## Locating a crystal of required transverse speed of sound among crystals of space group P-43m

Problem: from 11 crystals of space group P-43m, find a crystal with a transverse speed of sound of 3.302 km/s (tolerance 0.100 km/s). The transverse speed of sound is computed with HSE06 in the unnamed code for one candidate at a time.

Values of volume per atom, known from earlier calculations, are as follows for each candidate.

<table>
<tr><th>candidate</th><th>volume per atom (Å³)</th></tr>
<tr><td>Ti4NiPt3Ge4</td><td>16.7</td></tr>
<tr><td>Sc3AlN4</td><td>13.3</td></tr>
<tr><td>BeCu3Te4</td><td>24.4</td></tr>
<tr><td>ZrTi3Ni4Ge4</td><td>15.2</td></tr>
<tr><td>BeCu3S4</td><td>16.6</td></tr>
<tr><td>Zn3GaN4</td><td>11.8</td></tr>
<tr><td>Ti4Ni3PtGe4</td><td>15.4</td></tr>
<tr><td>MgBe7C4</td><td>7.5</td></tr>
<tr><td>ScAl3N4</td><td>11.3</td></tr>
<tr><td>In3BN4</td><td>12.4</td></tr>
<tr><td>Zr3TiNi4Ge4</td><td>16.2</td></tr>
</table>

For crystals of space group P-43m, earlier results suggest that a larger volume per atom usually comes with a lower transverse speed of sound, so the choice follows that trend.

First, Ti4NiPt3Ge4 is calculated, with a transverse speed of sound of 2.869 km/s.

This is too low, so a crystal with a smaller volume per atom is taken next: Ti4Ni3PtGe4, with 15.4 Å³. It gives 3.358 km/s.

Since this value is within the tolerance of the target, the crystal is the one sought, found after two runs.